## Using the biaxial strain in the (001) plane to bring the volume per atom of TiRh (P4/mmm) to a chosen value

We wanted to find the biaxial strain in the (001) plane at which TiRh (P4/mmm) had a volume per atom of 14.79 Å³, give or take 0.02 Å³. For that we ran r2SCAN-L in VASP. Only the settings -2, -1, 0, +1 and +2 % are admissible for the calculations.

We opened with a run at +2 %. It returned 15.04 Å³. Since stretching a crystal usually gives it more volume, and our value was too high, we went to +1 % next. It came out at 15.00 Å³. The direction was right, but we had not gone far enough. We continued to -1 %, which came out at 14.79 Å³. That landed within the tolerance, which ended the search.

The table below lists every run described above, in the order they were made.

| strain (%) | volume per atom (Å³) |
|---|---|
| 2 | 15.04 |
| 1 | 15.00 |
| -1 | 14.79 |